The target is a transverse strain of −0.8 % for Al2In2As3N (Pm), to within 0.1 %. Runs with WC in SIESTA 5.4.2 at different values of the strain along [100] under uniaxial stress are used to locate it. The available settings for this search are -2.4, -1.2, +1.2 and +2.4 %, so the answer has to be taken from these alone.

At +1.2 %, the starting point, the result is −0.4 %. Because a crystal that is stretched in one direction usually shrinks across it, a result that is too high tells us which side of the range to try next. We therefore choose +2.4 % and obtain −0.8 %. The result is close enough to the target of −0.8 %, and the search stops after two runs.